**Adjusting the strain along [010] under uniaxial stress to obtain a target uniaxial stress for Pd3P (Pnma)**

The aim was to find the strain along [010] under uniaxial stress at which the uniaxial stress of Pd3P (Pnma) reached 1.0 GPa within 0.2 GPa. This was determined from r2SCAN calculations in VASP. The grid of settings comprised -1.6, -0.8, +0.8 and +1.6 % only.

Starting at −0.8 %, we obtained −1.0 GPa.

Because more stretching needs more tensile stress, and the result up to that point was too low, +1.6 % was chosen next. It gave 1.8 GPa.

According to a linear estimate based on the last two runs, the target lay at about +0.91 %. The next run was therefore made at +0.8 %, giving 0.9 GPa.

The value was within the tolerance, and the search was complete after three runs.